## How to screen crystals that contain phosphorus for a target effective electron mass

Using r2SCAN+D3(BJ) in the unnamed code, we will calculate the effective electron mass of 13 crystals that contain phosphorus one by one until we find one at 0.715 mₑ, allowing a deviation of 0.030 mₑ.

Here is the band gap of every candidate, taken from earlier calculations:

\begin{tabular}{lr}
\hline
candidate & band gap (eV) \\
\hline
Al3PN2 (Amm2) & 1.09 \\
BaPIO2 (Cmcm) & 2.07 \\
Ag5PS4I2 (Amm2) & 1.44 \\
PH2C8OF3 (P-1) & 1.55 \\
MgP2O6 (C2/m) & 5.95 \\
AgPO3 (Fd-3m) & 1.42 \\
AsPN2F4 (Cm) & 4.82 \\
GaBP2 (Cm) & 1.18 \\
ZnSnAsP (Cc) & 0.84 \\
GaPSe2S2 (C2) & 2.04 \\
ScPSe2S2 (C2) & 1.27 \\
B2PN (Amm2) & 1.13 \\
InBPN (P-6m2) & 0.42 \\
\hline
\end{tabular}

Earlier results for crystals that contain phosphorus show that those with a larger band gap mostly have a larger effective electron mass. We can use this to guide the choice.

1. Starting with ZnSnAsP, the calculation yields 0.064 mₑ.
2. This is too low, so a crystal with a larger band gap is taken next: GaPSe2S2, with 2.04 eV. It gives 0.710 mₑ.

This is the crystal we were looking for, so the search is finished.